**FeCoNi (P3m1): finding the strain along [0001] under uniaxial stress that gives a chosen Fermi velocity**

Which strain along [0001] under uniaxial stress brings the Fermi velocity of FeCoNi (P3m1) to 2.33 ×10⁵ m/s, within 0.01 ×10⁵ m/s? Calculations with LDA, carried out in FLEUR MaX-R8.1, settle this. The crystal structures had been relaxed beforehand with a different method, PBEsol. Runs are possible at -2, 0, +1 and +2 % and at no other setting.

Starting at 0 %, we obtain 2.27 ×10⁵ m/s. The value falls short of the target. To learn the direction, we try -2 %, which gives 2.15 ×10⁵ m/s. By a linear estimate, the target lies at about +1.0 %. The closest setting we can use is +1 %, which gives 2.33 ×10⁵ m/s. This value is close enough to the target of 2.33 ×10⁵ m/s. No further run is needed.